Selecting from crystals of space group Imm2 by minimum direct gap

Task: among 12 crystals of space group Imm2, find one whose minimum direct gap is 2.7 eV, within 0.1 eV. The minimum direct gap comes from optB88-vdW calculations in SIESTA, done one at a time.

The mean nearest-neighbour distance of each candidate is known from earlier calculations:

```
candidate     mean nearest-neighbour distance (Å)
SiGe                                         2.43
Ta2Sn2Pb4O13                                 2.10
Mg2Zn3O5                                     1.99
Sn2Pb4Sb2O13                                 2.13
Si3Ge3N8                                     1.89
Sn2Pb4Bi2O13                                 2.19
Sn2Pb4P2O13                                  1.96
AlB3N4                                       1.51
Al3B5N8                                      1.58
Sc3AlN4                                      2.06
Hf3Ge3N8                                     2.01
Mg2Cd3O5                                     2.08
```

Among crystals of space group Imm2, a larger mean nearest-neighbour distance mostly goes with a smaller minimum direct gap, according to earlier results. The search uses this as a guide.

The first calculation, for Hf3Ge3N8, gives 0.7 eV. The value lies below the target, so the next candidate needs a smaller mean nearest-neighbour distance. Al3B5N8, with 1.58 Å, gives 2.0 eV. The result is below the target. A crystal with a smaller mean nearest-neighbour distance is next, AlB3N4 at 1.51 Å, and it gives 2.7 eV. This is the crystal the search was aiming for.